The question addressed here is which of 10 crystals of space group I-4 that contain hydrogen has a minimum direct gap of 0.847 eV, within 0.080 eV. The minimum direct gap is calculated for one candidate at a time with PBEsol in VASP 6.6.1. For each candidate the formation energy is known from prior calculations, as set out below.

| candidate | formation energy (eV/atom) |
|---|---|
| Li3InH8N4 | -0.411 |
| KH2N | -0.393 |
| Li3AgH8N4 | -0.420 |
| YAlAg2H8 | -0.039 |
| Li3TlH8N4 | -0.430 |
| YScAg2H8 | -0.272 |
| KLi3H8N4 | -0.531 |
| NaLi3H8N4 | -0.538 |
| LiH2N | -0.577 |
| NaH2N | -0.409 |

Earlier results for crystals of space group I-4 that contain hydrogen show that those with a higher formation energy mostly have a smaller minimum direct gap, and this tendency guides the choice of candidates.

The search begins with NaH2N, for which the calculation gives 2.050 eV.

Since the value exceeds the target, the search turns to a crystal with a higher formation energy, namely YAlAg2H8 (-0.039 eV/atom). The result is 0.823 eV.

The result matches the target of 0.847 eV, so this crystal is the one sought, found after two runs.